The question is which thickness of a film with (100) faces brings the surface energy of FeCo (Cmmm) to 3.60 J/m², within 0.01 J/m². It is answered by PBEsol calculations carried out with GPAW 26.7.0 with local orbitals. Runs are available at 4.2, 5.6, 6.9 and 8.3 Å and at no intermediate or further settings.

At 5.6 Å, the first calculation gives 3.66 J/m².

This is too high. Since one run does not show which direction to go, a second run is made at 8.3 Å. It gives 3.57 J/m².

Since the target is between the values at 5.6 Å and 8.3 Å, 6.9 Å is chosen next. The result is 3.60 J/m².

This is within the tolerance, so the search ends after three runs.